This search aimed to find the pressure that brings the volume per atom of AlIn4P5 (Imm2) to 23.22 Å³, within 0.10 Å³. All runs used MACE-MPA-0 in MACE. Calculations could be set up at 0, 2, 4, 6 and 8 GPa and at no other settings.

At 0 GPa, the first calculation gave 25.35 Å³.
Because pressure lowers the volume per atom and the last result was too high, the next setting followed directly: 2 GPa. Its run gave 24.72 Å³.
Following a straight line through the last two points, the target should be reached near 6.8 GPa. We used 6 GPa, the nearest available setting, and obtained 23.65 Å³.
From a linear estimate through the last two runs, the target lay at about 7.6 GPa. We ran the nearest available setting, 8 GPa, and got 23.19 Å³.
That result met the target of 23.22 Å³, and no further runs were made.

All runs described above are listed below in the order in which they were made.

| pressure (GPa) | volume per atom (Å³) |
|---|---|
| 0 | 25.35 |
| 2 | 24.72 |
| 6 | 23.65 |
| 8 | 23.19 |